We search 8 crystals that contain arsenic for one with an effective electron mass of 0.13 mₑ, give or take 0.01 mₑ, running AM05 in SIESTA for one candidate at a time. We take structures that were relaxed beforehand with PBEsol, not with the method of these calculations. The table lists the band gap of every candidate, taken from earlier calculations.

\begin{tabular}{lrr}
\hline
candidate & structure & band gap (eV) \\
\hline
KYCdAs2 & Cmc2\_1 & 0.687 \\
Al2Ga3InAs4N2 & Cm & 0.821 \\
Al2GaSb2As & I-4m2 & 0.495 \\
Al2GaIn2As5 & R3m & 0.307 \\
Al2Ga3InAsN5 & P3 & 1.426 \\
Al3Ga3As5P & Cm & 1.405 \\
RbKY2Cd2As4 & Cm & 0.750 \\
GaIn2BAs4 & I-4 & 0.636 \\
\hline
\end{tabular}

Among crystals that contain arsenic, a larger band gap mostly goes with a larger effective electron mass, according to earlier results. The search uses this to pick candidates.

First candidate: Al2Ga3InAsN5. Its effective electron mass comes out at 0.17 mₑ. That is too high, so we move to a crystal with a smaller band gap: Al3Ga3As5P, at 1.405 eV. It gives 0.13 mₑ. This crystal fits 0.13 mₑ, so the search closes after two runs.